**Locating the biaxial strain in the (10-10) plane that sets the mean nearest-neighbour distance of TaGe2 (P6_222)**

Calculations with PET-MAD-S 1.6 in UPET were used to find the biaxial strain in the (10-10) plane at which TaGe2 (P6_222) has a mean nearest-neighbour distance of 2.6417 Å, within 0.0070 Å. The accessible settings are restricted to -4.5, -3, -1.5 and 0 %.

A first calculation at 0 % yielded 2.6568 Å. So far the result is too high. It is known that stretching a crystal usually moves its atoms apart. The search therefore moves to -3 %. There the value is 2.5890 Å. The target falls between the values at -3 % and 0 %. A run at the intermediate setting -1.5 % gave 2.6228 Å. No available setting meets the tolerance. The results for -1.5 % and 0 %, two adjacent settings, lie on either side of 2.6417 Å. The better of these is 0 %, giving 2.6568 Å. Interpolating linearly between them, the target would be reached at about -0.7 %.